This section searches 14 crystals that contain lanthanum for one with a density of states near the Fermi level of 0.9 states/eV per atom, within 0.1 states/eV per atom, calculating one candidate at a time with HSE06 in the unnamed plane-wave code. From earlier calculations, the mean nearest-neighbour distance of every candidate is already known, as listed below.

```
candidate  structure  mean nearest-neighbour distance (Å)
LaAlGe         P-6m2                                 2.76
La2CuAu       P4/mmm                                 3.23
LaN2          I4/mmm                                 1.68
La2CdCu       P4/mmm                                 3.24
La2CuPd       P4/mmm                                 3.19
LaGe2       I4_1/amd                                 2.78
LaZnAl         P-6m2                                 2.88
LaGa2       I4_1/amd                                 2.78
LaO2          I4/mmm                                 2.13
La2PO2        I4/mmm                                 2.57
LaZnSi      P6_3/mmc                                 2.72
La3GaO         Pm-3m                                 2.71
LaAlGa         P-6m2                                 2.80
LaHfN2          R-3m                                 2.35
```

For crystals that contain lanthanum, earlier results point to a trend: a larger mean nearest-neighbour distance mostly comes with a higher density of states near the Fermi level. The choice of candidates follows it. The search begins with La2PO2, which gives 0.2 states/eV per atom. With the value below the target, La2CdCu is tried next for its larger mean nearest-neighbour distance of 3.24 Å. The result is 0.9 states/eV per atom. This is the crystal that was looked for, and the search ends here.